Calculations with PBE in VASP are used to establish the strain along [010] under uniaxial stress that gives SrSn2PbO6 (Amm2) a band gap of 1.43 eV, to within 0.01 eV. Runs are limited to the following settings: -1.5, 0, +1.5 and +3 %.

The first run, at 0 %, gives 1.38 eV. The value is below the target, and the direction of change is not yet known, so -1.5 % is tried next. It gives 1.43 eV. The result agrees with the target, 1.43 eV, to within the tolerance. The search is therefore stopped.